The task is to find which of 11 crystals that contain strontium has a shear modulus of 24.15 GPa, within 3.00 GPa. We shall calculate the shear modulus with PBEsol in VASP 6.6.1, taking one candidate after another. The table below lists the mean nearest-neighbour distance of each candidate, taken from earlier calculations.

| candidate | structure | mean nearest-neighbour distance (Å) |
|---|---|---|
| SrZrTeO2 | P4/mmm | 2.45 |
| SrCa2Sb2 | P-3m1 | 3.16 |
| Sr2LiAuO4 | P4/mmm | 2.16 |
| Sr2TaAlO6 | P4/mmm | 2.08 |
| BaSrScTaO6 | F-43m | 2.18 |
| SrAlSiH | P3m1 | 2.12 |
| Sr2PtSO6 | C2/m | 1.89 |
| Sr2WMoO8 | I-4 | 1.92 |
| SrMg2 | P6_3/mmc | 3.32 |
| NaSr2SiI | P4mm | 3.02 |
| SrSnP | P4/nmm | 2.64 |

Earlier results for crystals that contain strontium show that those with a larger mean nearest-neighbour distance mostly have a lower shear modulus. We use this to guide our choice.

The first candidate is Sr2TaAlO6. Its shear modulus comes out as 118.49 GPa.

We are above the target, so we go to SrMg2, whose mean nearest-neighbour distance is larger at 3.32 Å. This gives 17.51 GPa.

The last two results define a straight line that reaches the target at a mean nearest-neighbour distance of about 3.24 Å. SrCa2Sb2, with 3.16 Å, is the closest of the remaining crystals, and it gives 16.98 GPa.

This time the rule of thumb fails: SrCa2Sb2 is further from the target than before. So mean nearest-neighbour distance is not all that counts, and we keep going. Since the value is too low, we look for a smaller mean nearest-neighbour distance. SrSnP has 2.64 Å, and its result is 25.38 GPa.

That is close enough to the target of 24.15 GPa, so the search ends with this crystal.